At which biaxial strain in the (001) plane does the mean nearest-neighbour distance of TiS2 (Fd-3m) reach 2.433 Å, within 0.001 Å? This is answered with PBE calculations in SIESTA 5.4.2. The accessible settings are limited to 0, +0.75, +1.5 and +2.25 %, and no intermediate values can be run.

Starting at 0 %, the result is 2.441 Å. With the first run at the end of the available range and its result too high, all remaining candidates lie on one side. +0.75 % is tried next and gives 2.438 Å. Drawing a straight line through the last two results points to about +2.00 %. At +2.25 %, the nearest setting available, the result is 2.433 Å. This meets the target of 2.433 Å within the tolerance, and no further runs are needed after three runs.